## Selection among films that contain copper by surface energy

The target is a surface energy of 1.47 J/m², within 0.03 J/m². The candidates are 14 films that contain copper. One candidate at a time is calculated with EAM in LAMMPS.

The table below lists one value per candidate. That value is the mean nearest-neighbour distance, taken from earlier calculations.

| candidate | crystal structure | film | mean nearest-neighbour distance (Å) |
|---|---|---|---|
| ZrAlCu2(110) | Heusler | 8.7 Å | 2.6702 |
| Al2CuAg(110) | P4mm | 7.9 Å | 2.6959 |
| CuAu(110) | P4/mmm | 10.1 Å | 2.6385 |
| TiNiCu(110) | I4mm | 8.9 Å | 2.5332 |
| AlCu(11-20) | WC type | 5.5 Å | 2.5328 |
| Zr2Cu(001) | I4/mmm | 5.5 Å | 2.7809 |
| NiCu4(10-11) | R-3m | 4.3 Å | 2.4475 |
| CoCu2(001) | I4/mmm | 11.0 Å | 2.5244 |
| CoCu2Ag(11-20) | P-6m2 | 7.8 Å | 2.5089 |
| CuAu3(110) | P4/mmm | 4.1 Å | 2.5926 |
| AlNiCu2(11-20) | P3m1 | 5.3 Å | 2.5058 |
| Al7Cu(110) | Pmmm | 11.4 Å | 2.7594 |
| FeNiCu(11-20) | P3m1 | 6.2 Å | 2.4748 |
| Al4Cu3(100) | C2/m | 8.7 Å | 2.5523 |

The choice of candidate follows a rule for films that contain copper. In earlier results, a larger mean nearest-neighbour distance mostly came with a lower surface energy.

1. The search starts with CuAu(110). The result is 1.42 J/m².
2. The result falls short. Next comes CuAu3(110), with a smaller mean nearest-neighbour distance of 2.5926 Å. The calculation gives 1.48 J/m².

This crystal is the one that was looked for.